Search over strain along [100] under uniaxial stress for the wanted Fermi velocity of TiAg (P4/nmm)

This part of the work searches over strain along [100] under uniaxial stress for TiAg (P4/nmm) until its Fermi velocity matches 3.657 ×10⁵ m/s to within 0.030 ×10⁵ m/s, using TPSS calculations in VASP 6.6.1. Only -1.5, -0.75, 0, +0.75 and +1.5 % are open to us as settings for the runs.

Starting from 0 %, we get 4.012 ×10⁵ m/s. Too high so far. To see which way the value moves, we ran a second point at −0.75 % and got 3.839 ×10⁵ m/s. Following a straight line through the last two runs, the target should be near −1.54 %. At −1.5 %, the nearest setting available, we get 3.650 ×10⁵ m/s. That result falls inside the tolerance, which completes the search.

Here are all the runs so far, in the order they were made.

| strain (%) | mean Fermi velocity (×10⁵ m/s) |
|---|---|
| 0 | 4.012 |
| −0.75 | 3.839 |
| −1.5 | 3.650 |